Which of 11 crystals of space group R-3 has a mean nearest-neighbour distance of 2.4600 Å, within 0.0300 Å? We calculate the mean nearest-neighbour distance with LDA in VASP, one candidate at a time. The table below lists the mean atomic mass of each candidate, which is already known:

| candidate | mean atomic mass (u) |
|---|---|
| In2O3 | 55.5 |
| Cr2Se3 | 68.2 |
| Li2NbVO6 | 25.4 |
| FeCoC2O6 | 23.5 |
| Li2MoSnO6 | 32.5 |
| Sr2TaBiO6 | 66.1 |
| TiSn2Se6 | 84.3 |
| MgGeS3 | 38.6 |
| La2ScAlO6 | 44.6 |
| MgSiO3 | 20.1 |
| VOF | 28.6 |

The choice follows a trend from earlier results for crystals of space group R-3: those with a higher mean atomic mass mostly have a larger mean nearest-neighbour distance.

Starting with Li2MoSnO6, we find a mean nearest-neighbour distance of 1.9192 Å. The result lies below the target. We therefore turn to Cr2Se3, whose mean atomic mass of 68.2 u is higher, and obtain 2.4511 Å. This value meets the target of 2.4600 Å, so the search has found its crystal.